# Searching among point defects in crystals that contain titanium for a given defect formation energy

Our task is to find, among 11 point defects in crystals that contain titanium, a crystal whose defect formation energy is 1.69 eV, within 0.20 eV. Each candidate is calculated in turn with SevenNet-0, using SevenNet 0.13.0.

We start from values of outward shift of the neighbours that were already calculated for every candidate:

<table>
<tr><th>candidate</th><th>crystal structure</th><th>defect</th><th>mean outward shift of neighbours (Å)</th></tr>
<tr><td>TiN</td><td>Immm</td><td>N vacancy, +1% biaxial strain in the (110) plane, cell of 31 atoms</td><td>0.086</td></tr>
<tr><td>MgTi2O5</td><td>Cmcm</td><td>O vacancy (next to 2 Mg and 2 Ti), cell of 47 atoms</td><td>0.231</td></tr>
<tr><td>Sc2TiSiO7</td><td>Cm</td><td>O vacancy (site 4 of 5), cell of 32 atoms</td><td>0.051</td></tr>
<tr><td>ZrHfTi2W8</td><td>P3m1</td><td>Ti vacancy (next to 3 Ti, 12 W and 1 Zr), cell of 35 atoms</td><td>0.023</td></tr>
<tr><td>Hf2TiNbO8</td><td>Pmmm</td><td>Ti-on-Hf antisite (site 1 of 2), cell of 36 atoms</td><td>-0.091</td></tr>
<tr><td>ZrTi3Si8</td><td>C222</td><td>Ti vacancy (10-fold site), cell of 35 atoms</td><td>-0.033</td></tr>
<tr><td>BaTi2As2O</td><td>P4/mmm</td><td>O vacancy, cell of 23 atoms</td><td>0.084</td></tr>
<tr><td>Ti2MnCo</td><td>Heusler</td><td>Ti-on-Mn antisite, cell of 32 atoms</td><td>0.122</td></tr>
<tr><td>Ti5Ge3</td><td>P6_3/mcm</td><td>Ti vacancy (8-fold site), cell of 31 atoms</td><td>-0.047</td></tr>
<tr><td>TiAl2</td><td>I4_1/amd</td><td>Al vacancy (next to 6 Al and 6 Ti), cell of 23 atoms</td><td>-0.027</td></tr>
<tr><td>TiSi3O8</td><td>C2/m</td><td>O vacancy (site 3 of 3), cell of 35 atoms</td><td>0.160</td></tr>
</table>

We let earlier results for point defects in crystals that contain titanium guide the choice. In those, a larger outward shift of the neighbours mostly came with a higher defect formation energy.

1. Our first candidate, the Ti-on-Hf antisite in Hf2TiNbO8, has a defect formation energy of 1.19 eV.
2. The result is below the target. We therefore try the Ti vacancy in Ti5Ge3, with a larger outward shift of the neighbours of -0.047 Å, and obtain 1.83 eV.

The search is finished, since this crystal comes close enough to 1.69 eV. It took two runs.